Here we have 9 crystals that contain indium. We want one whose band gap is 1.2 eV, give or take 0.1 eV. The runs use HSE06+D3(BJ) in VASP, one candidate at a time. We did not relax the structures again. They had been relaxed with PBEsol before. Each candidate's mean atomic mass is known in advance. It is listed below.

```
candidate,mean atomic mass (u)
In3AsP2 (Cmc2_1),80.22
InP (zinc blende),72.90
GaInSbP (R3m),84.32
In2SbP (P-4m2),95.59
AlInCu2O4 (P2/m),41.61
In2O3 (P3_121),55.53
GaInCu2O4 (P-3m1),46.95
InSb (wurtzite),118.29
LiInTe2 (P3m1),94.24
```

Among crystals that contain indium, a higher mean atomic mass mostly goes with a smaller band gap. Earlier results show this. It guides our choice. Our first choice is LiInTe2. The calculated band gap is 0.7 eV. Too low. We need a lower mean atomic mass, so we take In3AsP2 (80.22 u). It gives 1.2 eV. This is the crystal we want. It took two runs to find it.